At which pressure does the density of NiSi (Pnma) come to 6.17 g/cm³? The tolerance is 0.01 g/cm³. Runs are done with PBEsol in VASP. Calculations can be done for 0, 2, 4 and 8 GPa and for no other settings.

The search starts at 0 GPa, which gives 6.10 g/cm³. Pressure raises the density. The value so far is too low. So 4 GPa is tried next. It gives 6.23 g/cm³.

By a straight line through the last two results, the target lies near 2.2 GPa. 2 GPa is the closest setting available. It yields 6.16 g/cm³. This is close enough. The search is complete after three runs.

Each run from the steps above is listed here. The order is the order of the runs.

| pressure (GPa) | density (g/cm³) |
|---|---|
| 0 | 6.10 |
| 4 | 6.23 |
| 2 | 6.16 |